### Selecting a crystal from crystals that contain magnesium by its longitudinal speed of sound

The task is to find, among 9 crystals that contain magnesium, one with a longitudinal speed of sound of 4.32 km/s to within 0.20 km/s. I run PBEsol in Quantum ESPRESSO for one candidate after another. I start from the known mean atomic mass of the candidates, listed here.

| candidate | mean atomic mass (u) |
|---|---|
| Mg5Se4S (Immm) | 46.95 |
| MgGeAs2 (I-42d) | 61.69 |
| MgCdS2 (P3m1) | 50.21 |
| MgF2 (rutile) | 20.77 |
| MgCd2Te2Se (Cm) | 97.22 |
| MgAl2O4 (spinel) | 20.32 |
| Ba2MgWSe6 (Fm-3m) | 95.66 |
| MgGeN2 (I-42d) | 31.24 |
| Cs2MgZnF6 (Fm-3m) | 46.95 |

In earlier results for crystals that contain magnesium, the longitudinal speed of sound mostly went down when the mean atomic mass went up. This guides the search. I start with Ba2MgWSe6, which gives 3.58 km/s. Too low, so I move to a lower mean atomic mass and pick MgCdS2 (50.21 u). The result is 4.84 km/s. The straight line through the last two results crosses the target at a mean atomic mass near 68.97 u. The nearest candidate still open is MgGeAs2, with 61.69 u, and its result is 4.65 km/s. No untried candidate has a mean atomic mass in the window from 61.69 u to 95.66 u, which is where the results and the search rule point. I therefore end the search after three runs. The nearest value came from MgGeAs2: 4.65 km/s.